At which biaxial strain in the (010) plane does the volume per atom of Ni2SiGe (Pmn2_1) equal 12.773 Å³, within 0.030 Å³? Calculations with PBE in GPAW 26.7.0 settle it. Only -2, -1, 0, +1 and +2 % can be used. Other settings are not available for runs.

The search starts at 0 %. The result is 12.974 Å³.

The value so far is too high. It is known that stretching a crystal usually gives it more volume. The next setting is therefore -1 %. It gives 12.852 Å³.

The last two runs define a straight line. It meets the target near -1.6 %. The run is made at -2 %, the nearest setting, and gives 12.758 Å³.

The result meets the target of 12.773 Å³ within the tolerance. The search stops after three runs.